The question is at which biaxial strain in the (001) plane the maximum atomic spin moment of Hf2TiWO8 (Pm) reaches 0.404 μB, within 0.005 μB. I answered it with revPBE calculations in SIESTA 5.4.2. The crystal structures were relaxed with PBEsol beforehand, and these calculations use those geometries. Only -2.4, -1.6, -0.8 and 0 % are available as settings for the runs.

The first run is at 0 % and gives 0.434 μB. The first result, taken at the outermost setting, exceeded the target. The search can only move one way from there, so -0.8 % followed, giving 0.403 μB. The value is acceptably close to 0.404 μB, so no further runs are needed. An interpolation between the runs puts the exact value of 0.404 μB at roughly -0.774 %.